**Searching crystals of space group Fm-3m for a chosen degree of spin polarisation near the Fermi level**

Here the question is which of 14 crystals of space group Fm-3m reaches a degree of spin polarisation near the Fermi level of 49.29 %, within 4.00 %. The candidates are calculated with LDA in CP2K, one at a time. The crystal structures were relaxed beforehand with PBEsol, a different method from the one used for these values.

The table below gives the known mean atomic mass of each candidate.

```
candidate  mean atomic mass (u)
K2MnAgF6                   35.5
K3CoF6                     29.0
Fe2SnPbO6                  53.4
Cs2MnAgF6                  54.3
La2MnCrS6                  57.7
Fe3Sn                      71.6
Rb2MnAgF6                  44.8
La2MnNiS6                  58.4
AlFe3                      48.6
La2VMnS6                   57.6
GaFe3                      59.3
La2TiMnS6                  57.3
V2SnPbO6                   52.4
Na2MnAgF6                  32.3
```

Since earlier results for crystals of space group Fm-3m show that a higher mean atomic mass mostly goes with a lower degree of spin polarisation near the Fermi level, we can use the mean atomic mass to guide the choice.

1. First we calculate La2MnCrS6 and obtain 62.55 %.
2. Too high. GaFe3, with a higher mean atomic mass of 59.3 u, comes next. It yields 46.78 %.

That is close enough to 49.29 %, and the search ends with this crystal.